Tuning the density of AlGa3Sb4 (Cm) by share of Ga replaced by In

To find the share of Ga replaced by In at which the density of AlGa3Sb4 (Cm) comes to 5.045 g/cm³ within 0.006 g/cm³, we ran PBE calculations in the unnamed plane-wave code. Calculations could be set up at 0, 33.3, 66.7 and 100 % and at no other settings.

The search began at 0 %. The result was 4.996 g/cm³. After the first run at the end of the range gave too low a value, the only settings left were on one side of it. We ran 66.7 % next. The result was 5.094 g/cm³. Drawing a straight line through the last two results put the target near 33 %. The closest setting we could use was 33.3 %. It gave 5.048 g/cm³. That result met the target of 5.045 g/cm³, and no further runs were made.